# The density of TaRuN2 (P-6) as a function of pressure

This section determines the pressure at which TaRuN2 (P-6) attains a density of 12.17 g/cm³, within 0.02 g/cm³, using MACE-MPA-0 calculations carried out in MACE. Calculations are available at 0, 1.5, 3 and 6 GPa and at no other settings.

Starting at 0 GPa gives a value of 11.87 g/cm³. The value so far is too low. Since pressure raises the density, the next setting is 3 GPa, which gives 12.03 g/cm³. Fitting a straight line to the last two runs gives an estimate of about 5.6 GPa for the target. With 6 GPa as the nearest available setting, the result is 12.18 g/cm³. The target of 12.17 g/cm³ is thereby met within the tolerance, after three runs in all.